Target: a change in volume per atom of -21.59 % for K (bcc), within 2.00 %. Setting: pressure. Method: PBE in VASP. For this, the options are 1, 2, 3 and 4 GPa, with nothing outside that list.

Run one is at 4 GPa and comes out at -37.16 %. Run one used an extreme setting, and its value was too low. That leaves settings on one side only, and 3 GPa comes next, giving -32.70 %. Drawing a straight line through the last two results puts the target near 0.5 GPa. We run the nearest available setting, 1 GPa, and get -17.57 %. A linear estimate from the last two runs points to about 1.5 GPa. The closest setting we can use is 2 GPa, and it gives -26.67 %. This one has no exact answer. 1 GPa and 2 GPa sit next to each other and their results enclose -21.59 %, but both are outside the tolerance. 1 GPa gives the closest value, -17.57 %. Drawing a straight line between the two results, the target would be reached at around 1.4 GPa.